The question addressed was which of 12 crystals of space group P-6m2 attains a formation energy of -0.6204 eV/atom, within 0.0600 eV/atom. The formation energy was calculated successively for single candidates, using SevenNet-0 with SevenNet 0.13.0.

The table below gives the mean nearest-neighbour distance of each candidate, as obtained in earlier calculations.

```
candidate    mean nearest-neighbour distance (Å)
InAgPCl                                   2.7319
WMo2N3                                    2.1825
GaInBi2O6                                 2.1189
YFePt4                                    2.7034
LiIn3Co6Sb3                               2.5975
TiNbN2                                    2.1818
ZrVN2                                     2.1604
VTl2CS                                    2.4632
K2SeO                                     2.5753
CoNi2Pd                                   2.4813
TiNbCu2                                   2.7175
LiFe6P4                                   2.2695
```

The selection is guided by earlier results for crystals of space group P-6m2, in which a larger mean nearest-neighbour distance mostly went with a higher formation energy. The search was started with LiIn3Co6Sb3. Its formation energy was found to be -0.0853 eV/atom. Since the last result was too high, a candidate with a smaller mean nearest-neighbour distance was taken. For VTl2CS (2.4632 Å), 0.3325 eV/atom was obtained. Contrary to the rule of thumb, the result for VTl2CS departed from the target. The mean nearest-neighbour distance alone is thus insufficient as a guide, and the search was continued. Since the last result was too high, a candidate with a smaller mean nearest-neighbour distance was taken. For GaInBi2O6 (2.1189 Å), -1.4430 eV/atom was obtained. A linear estimate from the last two results indicated a mean nearest-neighbour distance of about 2.2784 Å. The nearest remaining candidate, LiFe6P4 (2.2695 Å), yielded -0.5926 eV/atom. This crystal meets the tolerance and is recorded as the result of the search, which required four runs.